Worked example: finding the pressure at which Li2Se (antifluorite) reaches a chosen Debye temperature

Let us find the pressure at which Li2Se (antifluorite) reaches a Debye temperature of 399.7 K, to within 1.0 K. We try settings one at a time, calculating each with Quantum ESPRESSO 7.5 at the PBEsol level. Keep in mind that results can be obtained for 0, 1.5, 3 and 6 GPa only, so those are the settings we can check.

Our first try is at 0 GPa, and it comes out at 384.3 K. We began at one end of the range and got a value below the target. The search can only continue in one direction now. Trying 3 GPa gives 400.3 K. That is within the tolerance of the target, so no further runs are needed.